The mean nearest-neighbour distance of Zr2SiGeO8 (I-4) as a function of strain along [110] under uniaxial stress

We search for the strain along [110] under uniaxial stress that brings the mean nearest-neighbour distance of Zr2SiGeO8 (I-4) to 1.8142 Å within 0.0006 Å, using PW91 in SIESTA 5.4.2. Runs are available at -2.4, -1.2, 0, +1.2 and +2.4 % and at no other setting.

A first calculation at −2.4 % gives 1.8023 Å. It is known that stretching a crystal usually moves its atoms apart. As the present result is too low, the search continues with −1.2 % and finds 1.8069 Å. From the last two runs, a linear estimate puts the target at about +0.7 %. The run at +1.2 %, the nearest available setting, returns 1.8138 Å. With this the search reaches 1.8142 Å within the tolerance and stops.